## CrMoSi2 (P2_1): adjusting the biaxial strain in the (100) plane to set the in-plane stress

The task is to find the biaxial strain in the (100) plane that gives CrMoSi2 (P2_1) an in-plane stress of 6.5 GPa within 0.7 GPa. Each run is a PBEsol calculation in SIESTA 5.4.2. Only -1.6, -0.8, +0.8 and +1.6 % are available as settings for the runs.

Starting at -1.6 %, the result is -7.4 GPa.

So far the value is too low. The next setting follows from the fact that more stretching needs more tensile stress, which points to +0.8 %. Its result is 3.4 GPa.

A linear estimate from the last two points puts the target near +1.49 %. The closest setting that can be run is +1.6 %, and it gives 6.4 GPa.

That result is within the tolerance of the target, which ends the search.